Biaxial strain in the (100) plane as a handle on the band gap of MgTiGeO5 (Amm2)

The goal is a band gap of 2.25 eV, within 0.02 eV, for MgTiGeO5 (Amm2). The setting to adjust is the biaxial strain in the (100) plane, and each run uses PBEsol in CP2K. Runs can only be set up at the following settings: 0, +1.5, +3 and +4.5 %.

At 0 %, the first run gives 2.69 eV. Since the starting setting was an extreme one and its result came out too high, the search can only move in one direction. Trying +3 % gives 2.40 eV. A straight line through the last two runs reaches the target at about +4.6 %. The nearest available setting is +4.5 %, which gives 2.25 eV. Since this is within the tolerance, no further runs are needed. In total the search took three runs.